# The density of VW3 (Cmmm) as a function of biaxial strain in the (010) plane, with a search for a target value

I look for the biaxial strain in the (010) plane at which the density of VW3 (Cmmm) comes to 15.981 g/cm³, within 0.020 g/cm³, using r2SCAN in the unnamed plane-wave code. I could only run the calculations at 0, +0.8, +1.6 and +2.4 %.

The first run, at 0 %, gives 16.384 g/cm³.
So far the result is too high, and stretching a crystal usually lowers its density. I therefore tried +0.8 % next and got 16.248 g/cm³.
A linear estimate gives about +2.37 %. The nearest setting to that is +2.4 %, where the result is 15.979 g/cm³.
This is within the tolerance, so I stopped after three runs.